The search covers 12 crystals that contain zinc, with a target band gap of 1.4 eV and a tolerance of 0.1 eV. Calculations are made with PBEsol+D3(BJ) in GPAW, one candidate at a time. All structures had been relaxed with PBE before the values were calculated. The following table gives the mean atomic mass of each candidate, known in advance.

| candidate | mean atomic mass (u) |
|---|---|
| Zn2Hg2SeS3 (Pmm2) | 88.39 |
| CdZnS2 (R3m) | 60.48 |
| Zn3CdO4 (P-43m) | 46.57 |
| Zn2AlGa2InO8 (Cm) | 38.57 |
| ZnAl6SnN8 (Pm) | 28.63 |
| Ba3Zn3AsPTeO14 (P3) | 46.33 |
| HgZnTe2 (R3m) | 130.29 |
| ZnSn3O4 (Pm-3m) | 60.69 |
| ZnS (P6_3mc) | 48.72 |
| ZnHg2SeS2 (P3m1) | 101.61 |
| ZnGeAs2 (I-42d) | 71.96 |
| Ba2ZnB6O12 (R-3) | 28.42 |

Among crystals that contain zinc, a higher mean atomic mass has mostly been found together with a smaller band gap in earlier calculations, and the search is guided accordingly.

A band gap of 0.2 eV is obtained for Zn3CdO4, the first candidate. The result is too low. ZnAl6SnN8, whose mean atomic mass is lower at 28.63 u, follows and gives 2.2 eV. A straight line through the last two points meets the target at a mean atomic mass of about 35.81 u. The nearest remaining crystal is Zn2AlGa2InO8 (38.57 u), which gives 1.4 eV. This crystal is therefore the one that was sought, and the search ends.